Searching among crystals of space group I4/mmm that contain nitrogen for a crystal with a chosen density

This workflow searches 9 crystals of space group I4/mmm that contain nitrogen for one whose density equals 5.26 g/cm³ to within 0.10 g/cm³, calculating candidates one after another with PBE in VASP 6.6.1.

Each candidate's mean atomic mass is already known and serves as a guide. The values are listed below.

| candidate | mean atomic mass (u) |
|---|---|
| Ba4Sb2N | 115.26 |
| Al3BN2 | 19.96 |
| Li3ZrN2 | 23.34 |
| Y3AlN4 | 43.72 |
| MgZr2N2 | 46.95 |
| Ho2Sb2N | 117.48 |
| LiPr3N2 | 76.28 |
| Sc3B2N | 28.42 |
| Zr2AlN3 | 41.91 |

Among crystals of space group I4/mmm that contain nitrogen, earlier results show that those with a higher mean atomic mass mostly have a higher density. This guides the choice of the next candidate.

Starting the search, Li3ZrN2 is calculated first and gives 3.06 g/cm³. Since the result lies below the target, a crystal with a higher mean atomic mass is taken next: MgZr2N2, at 46.95 u, which gives 4.17 g/cm³. From the last two points, a linear estimate suggests a mean atomic mass of roughly 70.13 u. The candidate nearest to this is LiPr3N2, with 76.28 u, and its result is 5.21 g/cm³. LiPr3N2 meets the target of 5.26 g/cm³ with 5.21 g/cm³, after three runs.